To identify which of 11 crystals that contain carbon has a band gap of 1.224 eV within 0.040 eV, we calculate the candidates one at a time with PBEsol+D3(BJ) in SIESTA 5.4.2. Before these calculations, the crystal structures are relaxed with r2SCAN. Each candidate's mean atomic mass, known in advance, appears in the table below.

| candidate | structure | mean atomic mass (u) |
|---|---|---|
| Si7GeC8 | R3m | 23 |
| Al3GaC3 | Pm | 27 |
| Si7SnC8 | P3m1 | 26 |
| Si7GeC8 | F-43m | 23 |
| Al3Ga5C6 | Pm | 36 |
| Ga4C3 | R-3m | 45 |
| Si7SnC8 | F-43m | 26 |
| AlGa7C6 | Pm | 42 |
| Al4C3 | R-3m | 21 |
| Si7PbC8 | F-43m | 31 |
| SnH5CI3N2 | Amm2 | 45 |

Among crystals that contain carbon, a higher mean atomic mass mostly goes with a smaller band gap in earlier results. We use this trend to choose the next candidate.

The search begins with Si7SnC8 (P3m1), which yields 0.710 eV. Being below the target, this points to a crystal with a lower mean atomic mass, and Al4C3, at 21 u, yields 1.204 eV. This crystal meets the requirement, and no further candidates need checking.